## Selecting from crystals that contain aluminium by band gap

The question is which of 13 crystals that contain aluminium reaches a band gap of 0.59 eV, within 0.10 eV. We answer it by calculating one candidate after the other with PBE in Quantum ESPRESSO 7.5. Before these calculations, the structures were relaxed with a different method, PBEsol. For every candidate the mean atomic mass is known beforehand, and we list it below.

| candidate | mean atomic mass (u) |
|---|---|
| Al5CoRh4 (P4/m) | 60.5 |
| MnAl2RePb2 (P-4m2) | 118.3 |
| ScAlFe2O6 (R3) | 28.0 |
| AlInAs2 (P-4m2) | 72.9 |
| Sc3Al2N5 (Immm) | 25.9 |
| Al2GaIn4P7 (R3m) | 57.1 |
| Ti3TaAl8 (Cm) | 45.0 |
| AlAg (R-3m) | 67.4 |
| AlNi (R-3m) | 42.8 |
| NbAlO4 (C2/m) | 30.6 |
| InAlSb2 (I-42d) | 96.3 |
| Al5InN6 (P2/m) | 27.8 |
| YAl2InN4 (P4/mmm) | 39.2 |

A useful guide comes from earlier results for crystals that contain aluminium. Those with a higher mean atomic mass mostly have a smaller band gap, so we pick candidates with this in mind.

Our first candidate, Al5InN6, has a band gap of 3.46 eV.

This is too high, so we turn to a crystal with a higher mean atomic mass: InAlSb2, whose mean atomic mass is 96.3 u. It gives 0.58 eV.

That is close enough to the target of 0.59 eV, so this crystal is our answer.